Calculations at the LDA level with GPAW were used to find the share of Si replaced by C for which the lattice parameter b of Si2Ge3 (Cm) equals 3.789 Å to within 0.030 Å. Runs can be performed only at the settings 0, 25, 50, 75 and 100 %, and no intermediate values are accessible.

A first run at 100 % gave 3.283 Å. The first run was performed at an end of the range of settings and fell short of the target. The remaining candidates therefore lay on one side only, and the calculation was repeated with 50 %, giving 3.617 Å. A linear estimate from the previous two runs suggests 24 %. Accordingly, 25 % was chosen as the nearest available setting, yielding 3.772 Å. This is within the tolerance, and the search was therefore ended.

The runs described above are summarized below in chronological order.

| share replaced (%) | b (Å) |
|---|---|
| 100 | 3.283 |
| 50 | 3.617 |
| 25 | 3.772 |